A target density among crystals of two elements

Among 13 crystals of two elements I want to find one with a density of 15.31 g/cm³, within 0.20 g/cm³. The density is computed with RPBE+D3(BJ) in VASP 6.6.1 for one candidate after another. The following table gives the mean atomic mass of the candidates, which is known beforehand.

<table>
<tr><th>candidate</th><th>structure</th><th>mean atomic mass (u)</th></tr>
<tr><td>BAs</td><td>Pmmm</td><td>43</td></tr>
<tr><td>TaN</td><td>WC type</td><td>97</td></tr>
<tr><td>AlNi3</td><td>Cu3Au type</td><td>51</td></tr>
<tr><td>MgO2</td><td>Pa-3</td><td>19</td></tr>
<tr><td>AlNi</td><td>CsCl type</td><td>43</td></tr>
<tr><td>CuI</td><td>zinc blende</td><td>95</td></tr>
<tr><td>GaSb</td><td>zinc blende</td><td>96</td></tr>
<tr><td>CdS</td><td>WC type</td><td>72</td></tr>
<tr><td>SnO2</td><td>Pa-3</td><td>50</td></tr>
<tr><td>SiO2</td><td>I4/mmm</td><td>20</td></tr>
<tr><td>SnO2</td><td>rutile</td><td>50</td></tr>
<tr><td>ScF3</td><td>ReO3 type</td><td>25</td></tr>
<tr><td>ZnSe</td><td>zinc blende</td><td>72</td></tr>
</table>

Among crystals of two elements, a higher mean atomic mass has mostly gone with a higher density in earlier results, so I let that steer the search.

1. My first choice is ZnSe, with a result of 5.73 g/cm³.
2. The result is too low. The next candidate should have a higher mean atomic mass, so I take TaN, with 97 u, and obtain 15.24 g/cm³.

That meets the target 15.31 g/cm³ within the tolerance, so the search ends with this crystal.